## Selecting one of the crystals of the CsCl type that contain silver by its density

A density of 9.289 g/cm³, within 0.200 g/cm³, is sought among 8 crystals of the CsCl type that contain silver. Candidates are calculated one after another with rSCAN in GPAW. Each candidate's mean atomic mass is known beforehand, as listed below.

| candidate | mean atomic mass (u) |
|---|---|
| CdAg | 110.14 |
| LaAg | 123.39 |
| AgPb | 157.53 |
| ScAg | 76.41 |
| MgAg | 66.09 |
| LiAg | 57.41 |
| NbAg | 100.39 |
| AgAu | 152.42 |

Earlier results for crystals of the CsCl type that contain silver show that those with a higher mean atomic mass mostly have a higher density. This trend guided the choice of candidates.

First, ScAg is tried. It gives a density of 6.370 g/cm³.

The result is too low. The next crystal, CdAg, has a higher mean atomic mass of 110.14 u. It yields 9.799 g/cm³.

From the last two results, a linear estimate gives a mean atomic mass of about 105.12 u. The next candidate is NbAg, with 100.39 u. It gives 9.363 g/cm³.

The crystal meets the condition. The search took three runs.